This section asks which share of C replaced by Ge gives C (diamond) a volume per atom of 22.124 Å³, within 0.700 Å³. Each run is a PBE calculation in the unnamed plane-wave code. The choice is restricted to the settings 0, 12.5, 62.5, 87.5 and 100 %, since runs are possible at these values only.

Our first run is at 12.5 % and gives 7.219 Å³.

That falls short of the target, but with one point we cannot say which way to move. A run at 0 % gives 5.695 Å³.

That step led away from the target. Trying 62.5 %, on the opposite side, gives 14.800 Å³.

The step helped, though not enough. Continuing to 87.5 % gives 20.577 Å³.

From a linear estimate based on the last two runs, the target lies at about 94 %. Running at 100 %, the nearest available setting, yields 23.906 Å³.

The target of 22.124 Å³ falls in the gap between two neighbouring settings, 87.5 % and 100 %. Since neither result is within the tolerance, there is no setting to report. The best available is 87.5 %, which gives 20.577 Å³, and a linear estimate between the two places the target at about 93 %.

The following table brings together each of the runs described above, kept in their original order.

| share replaced (%) | volume per atom (Å³) |
|---|---|
| 12.5 | 7.219 |
| 0 | 5.695 |
| 62.5 | 14.800 |
| 87.5 | 20.577 |
| 100 | 23.906 |